I wanted to know at which biaxial strain in the (001) plane the volume per atom of NbVO5 (Cm) reaches 13.25 Å³, within 0.03 Å³. I answered this with calculations using PBEsol in VASP. Calculations are possible at -1.5, 0, +1.5 and +3 % only, and at no other setting.

My first run was at +1.5 %, and the result is 13.16 Å³. So far the value is too low. Since stretching a crystal usually gives it more volume, I moved to +3 %, which gives 13.26 Å³. That result lies close enough to the target of 13.25 Å³, and the search stops after two runs. An interpolation between the runs gives about +2.85 % for exactly 13.25 Å³.